**Finding the right strain along [1-100] under uniaxial stress for a chosen volume per atom in HfPtSe2S2 (P3m1)**

We look for the strain along [1-100] under uniaxial stress that gives HfPtSe2S2 (P3m1) a volume per atom of 22.20 Å³, within 0.02 Å³. Each run is an r2SCAN+D3(BJ) calculation in VASP 6.6.1. Runs were possible at a fixed set of settings only. These were -1, 0, +1 and +2 %.

The search begins at 0 %, with a result of 22.30 Å³. It is known that stretching a crystal usually gives it more volume. With the value too high, the search turns to -1 %. The result there is 22.19 Å³. The target is reached, and the search ends after two runs. Exactly 22.20 Å³ would lie near -0.91 %, if we interpolate between the runs.